Which of 10 crystals of space group Pmn2_1 has a formation energy of -0.1770 eV/atom, within 0.0200 eV/atom? Candidates were calculated one after another with LDA in SIESTA.

As a starting point, the following table gives the mean nearest-neighbour distance of each candidate from earlier calculations.

| candidate | mean nearest-neighbour distance (Å) |
|---|---|
| NiPtSiGe | 2.351 |
| NbWTe4 | 2.757 |
| CoPtSiGe | 2.362 |
| ZrCoSi2 | 2.402 |
| Ga2In4Sb3As3 | 2.598 |
| NiPdSi2 | 2.317 |
| NbCo2MoSi2 | 2.343 |
| NbBiTe4 | 2.815 |
| Cd2TeSe | 2.664 |
| PtIrSi2 | 2.388 |

Among crystals of space group Pmn2_1, a larger mean nearest-neighbour distance has mostly gone with a higher formation energy in earlier results. The search was guided by this relation.

We began with PtIrSi2, whose formation energy comes out as -0.7917 eV/atom.

The result falls short of the target. Moving to a larger mean nearest-neighbour distance, we calculated NbBiTe4 (2.815 Å) and obtained -0.1908 eV/atom.

This crystal is therefore the one sought, and the search ended after two runs.